At which biaxial strain in the (110) plane does the strain normal to the plane of Ti (fcc) come to -1.862 %, within 0.200 %? I answered this with EAM calculations in LAMMPS. Runs can be done at -3, -1.5, +1.5 and +3 % and at no other setting.

The search began at -3 %, with a result of 2.621 %.

The current value is too high. A crystal that is stretched in a plane usually gets thinner across it, so I chose -1.5 % as the next setting. It gave 1.224 %.

Following a straight line through the last two runs leads to about +1.8 %. The nearest available setting, +1.5 %, gave -1.062 %.

Drawing a straight line through the last two results, I expected the target near +2.5 %. The closest setting I could use was +3 %, which gave -1.971 %.

Since this lies within the tolerance, no further runs were needed. The search took four runs in total.